The task: among 10 crystals of space group P4/mmm, find one with a bulk modulus of 180.88 GPa, within 6.00 GPa. Each candidate is calculated in turn with PBE in the unnamed code. From earlier calculations, we already have the volume per atom for each candidate:

```
candidate  volume per atom (Å³)
SrCaTa2O6                  13.2
Ti2MnCo                    13.1
FeCoNi2                    11.1
Ba2ZrSnO6                  14.8
Sr2TiNbO6                  12.8
CoSnPF                     17.7
Si2GeSn                    20.5
RbKBr2                     34.9
Ca2ZrTiO6                  12.9
Sn2TeSe                    30.4
```

The choice is guided by earlier results. In crystals of space group P4/mmm, a larger volume per atom mostly comes with a lower bulk modulus.

1. We start with FeCoNi2. The result is 196.99 GPa.
2. Above target, so the search turns to a larger volume per atom. Ti2MnCo has 13.1 Å³ and gives 177.55 GPa.

It meets the tolerance. This crystal is the answer, found after two runs.